Adjusting the minimum direct gap of KCl (rock salt) by varying the pressure

For KCl (rock salt), the pressure is to be found at which the minimum direct gap comes to 6.773 eV ± 0.050 eV. Each setting is calculated with r2SCAN in VASP 6.6.1. Calculations are available only at the following settings: 0, 2, 4 and 8 GPa.

The first run, at 0 GPa, gives 5.836 eV. The starting setting was the most extreme one available, and the value it produced was too low. It follows that the answer must lie among the settings on one side only. The next step therefore takes 2 GPa, with the result 6.149 eV. The change was in the right sense but too small. A run further along, at 4 GPa, returns 6.398 eV. The last two runs, joined by a straight line, point to roughly 7.0 GPa. The closest setting that can be used is 8 GPa, and it yields 6.795 eV. The result lies close enough to the target of 6.773 eV, and the search stops after four runs.